For SnSiO4 (Cmmm), we look for the biaxial strain in the (001) plane at which the maximum zone-centre phonon frequency without LO shift equals 848 cm⁻¹ within a tolerance of 3 cm⁻¹. The answer is found by running PBEsol calculations in VASP at several settings. Runs can be carried out at -3, -2, -1 and 0 % and at no other settings.

At 0 %, the starting point, the calculation yields 826 cm⁻¹.

The search began at one end of the settings, where the result turned out too low. Only one direction was left open after that, and the following run, at -1 %, gave 847 cm⁻¹. The result falls within the tolerance around the target 848 cm⁻¹, which ended the search after two runs.